## Identifying a crystal with a given mean nearest-neighbour distance among crystals that contain titanium

Using BLYP in VASP, we calculated the mean nearest-neighbour distance for one candidate at a time in order to find which of 13 crystals that contain titanium reaches 1.667 Å within 0.030 Å.

For each candidate the mean atomic mass is already available, and the values are listed below.

| candidate | structure | mean atomic mass (u) |
|---|---|---|
| Ti2NbN3 | P-3m1 | 38.44 |
| Ti2CN | R3m | 30.44 |
| TiMo5 | P4/mmm | 87.94 |
| TiNbSi | P-62m | 56.29 |
| HfTi2N | Cmmm | 72.06 |
| Ti3Cu2W | P4/mmm | 75.76 |
| ZrTi3C4 | Cmmm | 35.36 |
| Ti2O3 | R-3c | 28.75 |
| TiSiC2 | R3m | 24.99 |
| Sr2Ti2Sb2OF2 | I4/mmm | 63.17 |
| TiSiO4 | F-43m | 23.32 |
| Sr2TiSnO6 | Pmm2 | 43.78 |
| HfTiSi | P-62m | 84.81 |

Among crystals that contain titanium, earlier results show that a higher mean atomic mass generally goes with a larger mean nearest-neighbour distance. This trend guided the choice of candidates.

For the first candidate, Sr2TiSnO6, the calculation gave 2.119 Å. To lower the value, a candidate with a lower mean atomic mass was selected. TiSiO4, with 23.32 u, gave 1.670 Å. As the value lies within the tolerance, this is the crystal sought, found after two runs.